## Matching a required volume per atom across crystals that contain sulfur

Using PBEsol in the unnamed code, we calculated the volume per atom for one candidate at a time in order to find which of 13 crystals that contain sulfur reaches 21.54 Å³ within 0.30 Å³. The following table gives the known mean atomic mass of each candidate.

| candidate | mean atomic mass (u) |
|---|---|
| Ta2S5 (Cmmm) | 75 |
| CdCuSeS (R3m) | 72 |
| BeAg2SnS4 (I-4) | 59 |
| MnZn2S3 (I-4m2) | 47 |
| TaVS5 (I4mm) | 56 |
| Ge3Se2S (Immm) | 68 |
| ZnBeS2 (I-42d) | 35 |
| MgZn3TeS3 (P3m1) | 56 |
| Cd3Se2S (Immm) | 88 |
| Zn2Hg2TeS3 (P3m1) | 94 |
| ScS (rock salt) | 39 |
| NbTeS (F-43m) | 84 |
| Cu3AsSe3S (R3m) | 67 |

The selection relied on a trend seen in earlier results for crystals that contain sulfur, in which a higher mean atomic mass usually accompanies a larger volume per atom.

The initial candidate was MnZn2S3, whose volume per atom came out at 19.32 Å³. To raise the value, a candidate with a higher mean atomic mass was selected. BeAg2SnS4, with 59 u, gave 20.56 Å³. Joining the last two results by a straight line gives a mean atomic mass of approximately 68 u for the target. The candidate nearest to this, Ge3Se2S (68 u), returned 20.67 Å³. The result lies below the target. The next candidate, CdCuSeS, has a higher mean atomic mass (72 u) and gave 17.79 Å³. Contrary to the rule of thumb, the value for CdCuSeS lies further from the target, so the mean atomic mass is not all that matters. The search was continued. With the result below the target, the search moved to Cd3Se2S, whose mean atomic mass is higher at 88 u, and obtained 21.40 Å³. As the value lies within the tolerance, this is the crystal sought, found after five runs.